The task is to find which of 11 crystals of space group Cm has a density of states near the Fermi level of 1.07 states/eV per atom, within 0.03 states/eV per atom. We calculate the density of states near the Fermi level one candidate at a time with LDA in Quantum ESPRESSO.

For each candidate, the mean nearest-neighbour distance is known from earlier calculations and appears in the following table.

| candidate | mean nearest-neighbour distance (Å) |
|---|---|
| Ti3Cr3S | 2.27 |
| V2CoSe2S2 | 2.29 |
| WMoC2S2 | 1.88 |
| Pt2TeSeS2 | 2.45 |
| TaNb3C2N2 | 2.08 |
| Zr3HfC2N2 | 2.27 |
| Cu5Mo | 2.47 |
| Fe2NiPdPt2 | 2.59 |
| Pt5Mo | 2.70 |
| Ru5Mo | 2.62 |
| Rh5Mo | 2.63 |

Within crystals of space group Cm, a larger mean nearest-neighbour distance mostly means a higher density of states near the Fermi level, as earlier results show. This trend steers the selection.

We start with V2CoSe2S2, which gives 0.66 states/eV per atom. That is too low, so the next candidate has a larger mean nearest-neighbour distance: Rh5Mo, at 2.63 Å. It gives 1.07 states/eV per atom. This crystal meets the target of 1.07 states/eV per atom, so the search ends after two runs.